The search covers 8 crystals that contain silicon and seeks a minimum direct gap of 1.0 eV, within 0.2 eV. The minimum direct gap of each candidate is calculated separately with HSE06 in VASP 6.6.1. The crystal structures used in these calculations had previously been relaxed with PBEsol.

The candidates and their known mean atomic mass are listed in the table below.

\begin{tabular}{lrr}
\hline
candidate & structure & mean atomic mass (u) \\
\hline
FeSi & P2\_13 & 41.97 \\
Si5GeN8 & I-4 & 23.22 \\
Si5Sn3 & Cmm2 & 62.07 \\
Zr2TiSiO8 & I-4m2 & 32.20 \\
Si3Pb3N8 & R3 & 58.42 \\
ZnSiO3 & R-3 & 28.29 \\
Si4GeC3 & P6\_3mc & 27.63 \\
YScSi2O7 & C2 & 27.46 \\
\hline
\end{tabular}

Among crystals that contain silicon, a higher mean atomic mass mostly goes with a smaller value of minimum direct gap, according to earlier results. The search makes use of this. For YScSi2O7, the first candidate, the calculation gives 6.8 eV. This result is too high, so the next candidate has a higher mean atomic mass: Si5Sn3, with 62.07 u. It gives 0.3 eV. A straight line through the last two results places the target at a mean atomic mass of about 58.34 u. Of the remaining candidates, Si3Pb3N8 comes closest with 58.42 u, and it gives 1.5 eV. The search ends without a match. According to the results obtained and the rule guiding the search, the wanted crystal should have a mean atomic mass between 58.42 u and 62.07 u, yet no candidate still untried falls in this range. The nearest value, 1.5 eV, belongs to Si3Pb3N8.